The goal is a band gap of 1.328 eV, with a tolerance of 0.100 eV. We go through 10 crystals of space group C2 that contain oxygen one at a time and calculate the band gap with SCAN in VASP 6.6.1. A relaxation with PBE precedes these calculations and supplies the crystal structures.

We already know the mean atomic mass of each candidate. The values follow.

<table>
<tr><th>candidate</th><th>mean atomic mass (u)</th></tr>
<tr><td>Au2BiAsO8</td><td>67.2</td></tr>
<tr><td>LaLuTa2O8</td><td>67.0</td></tr>
<tr><td>Sn3Se2O4</td><td>64.2</td></tr>
<tr><td>Ge3Se2O4</td><td>48.9</td></tr>
<tr><td>Si2SnO6</td><td>30.1</td></tr>
<tr><td>AlGaN2O8</td><td>21.1</td></tr>
<tr><td>Si2GeSnO8</td><td>31.3</td></tr>
<tr><td>Au2AsPO8</td><td>52.3</td></tr>
<tr><td>Si3Se2O4</td><td>34.0</td></tr>
<tr><td>BaCuB2O5</td><td>33.6</td></tr>
</table>

Earlier results for crystals of space group C2 that contain oxygen show that those with a higher mean atomic mass mostly have a smaller band gap. This guides the choice of the next candidate.

1. For the first candidate, Si2GeSnO8, the calculation yields a band gap of 3.828 eV.
2. Too high, so we turn to LaLuTa2O8, whose mean atomic mass of 67.0 u is higher. It gives 4.418 eV.
3. For LaLuTa2O8, the rule of thumb fails: the result moves away from the target. The mean atomic mass is therefore only a rough guide, and we keep searching. To bring the result down toward the target, we choose a higher mean atomic mass: Au2BiAsO8 with 67.2 u, giving 1.327 eV.

The search therefore ends with this crystal as the one sought.